## Matching a target maximum zone-centre phonon frequency without LO shift within crystals that contain indium

Which of 12 crystals that contain indium comes to a maximum zone-centre phonon frequency without LO shift of 693.4 cm⁻¹, give or take 3.0 cm⁻¹? To find out, GFN1-xTB calculations in tblite 0.8.0 are run for one candidate at a time.

Earlier calculations give the bulk modulus of each candidate, as listed in the table below.

| candidate | structure | bulk modulus (GPa) |
|---|---|---|
| In3AsP2 | Cc | 62.57 |
| InP | zinc blende | 67.82 |
| ScIn6BN8 | P-42m | 97.97 |
| In3As2P | Imm2 | 57.52 |
| In4As3P | Pmm2 | 56.24 |
| AlGa2In2P5 | I-4m2 | 71.91 |
| InAs | zinc blende | 52.02 |
| AlGa3In2P6 | Cm | 61.25 |
| Ga2In3P5 | R3m | 70.19 |
| Al5In3P8 | Cm | 68.61 |
| In4AsP2N | R3m | 60.62 |
| In6SbAs3P2 | Cm | 56.05 |

Earlier results for crystals that contain indium point to a tendency for the maximum zone-centre phonon frequency without LO shift to be higher when the bulk modulus is higher, and the search makes use of this.

1. The calculation for In3AsP2, the first candidate, yields a maximum zone-centre phonon frequency without LO shift of 341.6 cm⁻¹.
2. The value is too low, which points to a higher bulk modulus. The next choice, ScIn6BN8 at 97.97 GPa, yields 695.3 cm⁻¹.

This result lies within the tolerance, and the crystal is the one sought.